## Finding the biaxial strain in the (001) plane at which TaVCu6Se8 (P-4m2) attains a chosen in-plane stress

At what biaxial strain in the (001) plane does TaVCu6Se8 (P-4m2) reach an in-plane stress of -2.1 GPa, within 0.2 GPa? I addressed this with a series of PBEsol calculations in VASP. Calculations can be carried out only at the following settings: -2, -1, +1 and +2 %.

I started the search at -1 %, which gave -1.0 GPa. It is known that more stretching needs more tensile stress. As my value so far was too high, I moved to -2 %, where the calculation gave -2.0 GPa. This lies within the tolerance around the target of -2.1 GPa, so I ended the search after two runs.